Calculations with LDA in GPAW are used to identify the biaxial strain in the (110) plane that brings the band gap of GeO2 (rutile) to 1.607 eV, within 0.020 eV. Results can be obtained at 0, +0.5, +1 and +1.5 %, and at no other settings.

A first calculation is carried out at 0 % and returns 1.731 eV. At the limit of the range the value obtained was higher than required. The search therefore moves inward to +1 %, for which the calculation gives 1.477 eV. According to a linear estimate from the last two runs, the target lies at about +0.49 %. The calculation is carried out at +0.5 %, the nearest available setting, and produces 1.603 eV. This agrees with the target within the tolerance, so no further calculation is required.